The aim is to find the biaxial strain in the (100) plane at which the in-plane stress of FeCo2Ni4Au (Pmm2) reaches 4.066 GPa, to within 0.500 GPa. This is answered with MACE-MPA-0 calculations in MACE. It should be borne in mind that the workflow permits runs at -2, -1, +1 and +2 % alone.

The search begins at -1 %, where the value is -2.614 GPa.

The value so far is too low. Since more stretching needs more tensile stress, the next setting lies on the side this indicates, and +2 % gives 3.894 GPa. This is within tolerance of the target, so the search ends here.